This section locates the share of Ge replaced by Ti at which the calculated lattice parameter c of Ge2N2O (Cmc2_1) equals 5.364 Å, within 0.020 Å. All runs use PBEsol in VASP. Runs can be carried out only at 0, 25, 50, 75 and 100 %, with no intermediate settings.

The search begins at 25 %, with a result of 5.213 Å.
With the result below the target and only one point available, a run at 50 % tests the direction. It returns 5.241 Å.
The change was in the right direction but too small. Moving further, to 75 %, yields 5.350 Å.
After three runs, 75 % satisfies the target with a value of 5.350 Å.